The question addressed by these CHGNet 0.3.0 calculations in the chgnet package is at which strain along [110] under uniaxial stress the mean nearest-neighbour distance of PdSb2 (Pa-3) equals 2.7109 Å, within a tolerance of 0.0004 Å. Runs can be performed at -3, -2, -1 and 0 %, and at no settings in between.

We start at 0 %, where the calculation yields 2.7193 Å.

At this point the result is too high. It is known that stretching a crystal usually moves its atoms apart. This points the search toward -1 %, where the value is 2.7155 Å.

From the last two runs, a linear estimate puts the target at about -2.2 %. The closest setting available is -2 %, and there the result is 2.7123 Å.

The last step went in the right direction but not far enough, so the next run is at -3 %, further on. It gives 2.7101 Å.

Both neighbouring settings, -3 % and -2 %, miss the tolerance, although the target of 2.7109 Å lies between their results. The search therefore reports -3 % as the closest, with 2.7101 Å. Interpolating linearly between the two results gives an estimate of about -2.6 %.